The question is which biaxial strain in the (111) plane brings the volume per atom of VNiSi (half-Heusler) to 14.5 Å³, within 0.1 Å³. It is answered with MACE-MPA-0 in MACE. Values are available at 0, +1.5, +3 and +4.5 %. Other settings have no entries.

We start at 0 %. This gives 13.7 Å³. The value so far is too low. Since stretching a crystal usually gives it more volume, the next run uses +3 %. It gives 14.2 Å³. The last two runs give a linear estimate of about +4.8 %. The next run is at +4.5 %, the nearest available setting. It gives 14.5 Å³. The target is met within the tolerance. The search ends after three runs.

The runs are listed here in the order they were made.

```
strain (%),volume per atom (Å³)
0,13.7
3,14.2
4.5,14.5
```